The aim here is to find which of 14 crystals that contain zirconium has a bulk modulus of 143.07 GPa within 7.00 GPa, calculating the bulk modulus with PET-OMAD-S in UPET for one candidate at a time. Earlier calculations give the formation energy of every candidate, and these values are collected in the following table.

| candidate | formation energy (eV/atom) |
|---|---|
| Zr3CN2 (C2/m) | −1.6763 |
| ZrSiGeC (P3m1) | −0.1080 |
| ZrTiWSi6 (P2) | −0.5552 |
| ZrHfTi2N4 (R3m) | −1.9301 |
| Zr3Hf (Cu3Au type) | 0.0370 |
| Zr2VWN4 (Cm) | −1.1498 |
| ZrHf3N4 (P4/mmm) | −1.9473 |
| ZrTaWSi6 (P2) | −0.5236 |
| ZrSiCN (P4/mmm) | −0.4627 |
| ZrTaSiGe (Pmm2) | −0.4229 |
| ZrHfN2 (I4_1/amd) | −1.9606 |
| Zr3TiH8 (I4/mmm) | −0.6440 |
| Zr5MoN6 (P-6m2) | −1.6530 |
| ZrTiMo2Si4 (Pm) | −0.6261 |

Among crystals that contain zirconium, a higher formation energy has mostly gone along with a lower bulk modulus in earlier results, which served as a guide in this search. The first calculation, for ZrTaWSi6, gives a bulk modulus of 169.11 GPa. The value is too high, which points to a crystal with a higher formation energy, and ZrSiGeC, whose formation energy is −0.1080 eV/atom, yields 97.82 GPa. A straight line through the last two results puts the target at a formation energy of about −0.3718 eV/atom. Of the candidates left, ZrTaSiGe comes nearest, at −0.4229 eV/atom, and it gives 139.13 GPa. This crystal meets the target within the tolerance and ends the search.